Searching among crystals of space group P6/mmm for a chosen shear modulus

This search asks which of 11 crystals of space group P6/mmm reaches a shear modulus of 37.4 GPa, with a tolerance of 6.0 GPa. The calculations use PBEsol in VASP and treat the candidates one by one. Before we start, it helps to look at what earlier calculations tell us. The following table gives the mean nearest-neighbour distance for each candidate.

```json
[
  {"candidate": "Na2Tl", "mean nearest-neighbour distance (Å)": 3.1704},
  {"candidate": "MgSc3B8", "mean nearest-neighbour distance (Å)": 2.0315},
  {"candidate": "YRu3B2", "mean nearest-neighbour distance (Å)": 2.3100},
  {"candidate": "YHg2", "mean nearest-neighbour distance (Å)": 2.9578},
  {"candidate": "SrCu5", "mean nearest-neighbour distance (Å)": 2.5704},
  {"candidate": "YZn5", "mean nearest-neighbour distance (Å)": 2.6316},
  {"candidate": "Y3ScB8", "mean nearest-neighbour distance (Å)": 2.1132},
  {"candidate": "TiCu2", "mean nearest-neighbour distance (Å)": 2.4539},
  {"candidate": "TaCu2", "mean nearest-neighbour distance (Å)": 2.4905},
  {"candidate": "LaH2F", "mean nearest-neighbour distance (Å)": 2.3471},
  {"candidate": "Y3ZrB8", "mean nearest-neighbour distance (Å)": 2.1140}
]
```

We can let earlier results guide the search. Among crystals of space group P6/mmm, those with a larger mean nearest-neighbour distance have mostly shown a lower shear modulus. We begin with TaCu2, whose shear modulus comes out as 88.6 GPa. Since the result is too high, the next candidate should have a larger mean nearest-neighbour distance. YZn5, at 2.6316 Å, gives 58.5 GPa. The result is too high. Following our rule, we turn to YHg2, which has a larger mean nearest-neighbour distance of 2.9578 Å, and obtain 35.4 GPa. Since this result falls within the tolerance, we have found the crystal that matches 37.4 GPa, after three runs.